Using VASP with PBEsol, I determine which of 13 films with (11-20) faces has a surface energy of 0.962 J/m², to within 0.100 J/m², by calculating one candidate after another. The table below lists the mean nearest-neighbour distance of each candidate, taken from earlier calculations.

| candidate | crystal structure | film | mean nearest-neighbour distance (Å) |
|---|---|---|---|
| Ta2AlC(11-20) | R-3m | 9.2 Å | 2.297 |
| CoNi2Si6(11-20) | P-3m1 | 7.5 Å | 2.300 |
| CaMn2P2(11-20) | P-3m1 | 5.6 Å | 2.338 |
| Cd2Pb3Te4Se(11-20) | R-3m | 8.8 Å | 2.851 |
| LiInTe2(11-20) | P3m1 | 9.0 Å | 2.702 |
| CdAu(11-20) | R-3m | 10.5 Å | 2.840 |
| LiCoO2(11-20) | R-3m | 4.2 Å | 1.868 |
| Ca4Sb2Se(11-20) | P-6m2 | 5.0 Å | 2.879 |
| CoW(11-20) | WC type | 8.1 Å | 2.465 |
| HfNbCN(11-20) | P3m1 | 9.3 Å | 2.138 |
| Si7C(11-20) | R3m | 9.1 Å | 2.164 |
| ScAlO3(11-20) | R3c | 7.6 Å | 1.896 |
| KNbS2(11-20) | P6_3/mmc | 5.1 Å | 2.595 |

For films with (11-20) faces, earlier results show the mean nearest-neighbour distance and the surface energy mostly moving in opposite directions: a larger mean nearest-neighbour distance, a lower surface energy. I choose the candidates with this in mind.

Run 1: LiCoO2(11-20), with a surface energy of 2.277 J/m².

With the result above the target, I go to a larger mean nearest-neighbour distance and calculate CoNi2Si6(11-20) (2.300 Å). It gives 1.602 J/m².

From a straight line through the previous two points, I expect the target at a mean nearest-neighbour distance of roughly 2.710 Å. I calculate LiInTe2(11-20) (2.702 Å), the nearest one left, and obtain 0.231 J/m².

A straight line through the last two results puts the target at a mean nearest-neighbour distance of about 2.488 Å. Among the remaining candidates, CoW(11-20) comes nearest (2.465 Å). It gives 3.006 J/m².

I estimate with a straight line through the last two results that the target lies at a mean nearest-neighbour distance of about 2.640 Å. The nearest remaining candidate, KNbS2(11-20) (2.595 Å), gives 1.001 J/m².

The result is close enough to 0.962 J/m², so this crystal is my answer.